The question addressed here is which of 10 crystals that contain oxygen has a Young's modulus of 229.57 GPa, within 8.00 GPa. The Young's modulus is calculated with PBEsol in the unnamed plane-wave code, one candidate at a time.

The formation energy of each candidate is known from earlier calculations and is listed below.

```
candidate,structure,formation energy (eV/atom)
Ag2AsO3F,C2/c,-0.8756
La3GaO,Pm-3m,-1.4351
Zn3CdO4,P-4m2,-1.3339
Zn2GaNO2,Cmc2_1,-1.1660
ZrTiGe2O8,Immm,-2.4667
Mn2Sb2O7,Fd-3m,-1.4580
Ca2TiFeO6,P4/mmm,-2.6193
ScGaIn2O6,R3,-2.1706
VWO4,I-4m2,-2.1707
TaWO4,I-4m2,-2.2676
```

In earlier results for crystals that contain oxygen, the formation energy and the Young's modulus mostly move in opposite directions: a higher formation energy goes with a lower Young's modulus. This is used to select candidates.

A first calculation for VWO4 yields 311.30 GPa.

With the value too high, Mn2Sb2O7 is chosen next for its higher formation energy of -1.4580 eV/atom. Its result is 227.39 GPa.

This crystal is the one looked for, and no further candidates need to be examined.